The task is to locate the biaxial strain in the (001) plane for which the mean nearest-neighbour distance of Sr2SnPbO6 (C2/m) equals 2.196 Å, with a tolerance of 0.001 Å. All runs use PBE in VASP 6.6.1. Because the runs were restricted to 0, +1.5, +3 and +4.5 %, intermediate settings are not considered here.

The first run, at +4.5 %, gives 2.213 Å.

Given that stretching a crystal usually moves its atoms apart, and that the present value is too high, the setting +3 % follows. Its result is 2.204 Å.

A straight line through the last two runs reaches the target at about +1.7 %. The nearest available setting is +1.5 %, which gives 2.196 Å.

Since the target of 2.196 Å is met within the tolerance, the search stops here.